This section finds the strain along [001] under uniaxial stress giving ScTaO4 (Pnc2) a density of 6.864 g/cm³, within 0.005 g/cm³, using r2SCAN calculations in the unnamed code. The data set contains runs at -1.6, -0.8, 0, +0.8 and +1.6 % and at no other settings.

The search starts at 0 %, which gives 6.890 g/cm³. The current value is too high. Since stretching a crystal usually lowers its density, the next setting is +1.6 %, which gives 6.844 g/cm³. From the last two points, a straight line predicts the target at about +0.90 %. Running at +0.8 %, the nearest available value, gives 6.867 g/cm³. That lies within the tolerance, so no further runs are made.